Aim of these runs: find the biaxial strain in the (0001) plane at which the density of states near the Fermi level of ReSnSe2S2 (P3m1) comes to 0.463 states/eV per atom within 0.009 states/eV per atom. Method: r2SCAN+D3(BJ), program: GPAW. Runs are possible at -3, -2, -1 and 0 % only, so I have to work with those points.

At 0 % the first run gives 0.373 states/eV per atom.

The first run already sat at an end of the available settings and gave a value that is too low. Only one direction is left to try. I took −1 %, which gives 0.405 states/eV per atom.

From a straight line through the last two runs the target should lie at about −2.8 %. At −3 %, the closest I can use, I get 0.484 states/eV per atom.

The linear estimate from the last two runs is about −2.5 %. Nearest setting available: −2 %. Result: 0.440 states/eV per atom.

Between −3 % and −2 % there is no further setting to try. Their results bracket 0.463 states/eV per atom, but neither falls within the tolerance. I note −3 % as the closest, with 0.484 states/eV per atom, and a linear estimate of about −2.5 % for where 0.463 states/eV per atom would be reached.